This memo reports a search for the thickness of a film with (11-20) faces at which Cd2SeS (P3m1) has a minimum direct gap of 3.212 eV, to within 0.040 eV. All runs use HSE06 in VASP. All geometries come from an earlier relaxation with PBEsol. Runs are available only at 4.2, 6.3, 8.4 and 10.5 Å.

Run 1 was made at 8.4 Å and gave 2.716 eV. Too low. With only one point the direction is unclear, so 10.5 Å was tried next, giving 2.518 eV. Since the last step moved away from the target, the next run is at 4.2 Å, on the opposite side. Result: 3.218 eV. Since this is within tolerance, the search ends after three runs.